### Search for the thickness of a film with (010) faces that gives MgGeN2 (Pna2_1) the wanted minimum direct gap

Calculations with PBEsol (Quantum ESPRESSO 7.5) were used to establish which thickness of a film with (010) faces brings the minimum direct gap of MgGeN2 (Pna2_1) to 2.122 eV, with a tolerance of 0.008 eV. Only the settings 6.6, 9.9, 13.2 and 16.6 Å were accessible in the calculations.

The first run, at 9.9 Å, gives 2.176 eV.

Because the value is too high and one point alone gives no direction, the next run is placed at 16.6 Å. It yields 2.273 eV.

The last step went the wrong way, so the next run is at 6.6 Å, on the other side, and gives 2.122 eV.

Since this is within the tolerance, no further runs are needed, and the search is complete after three runs.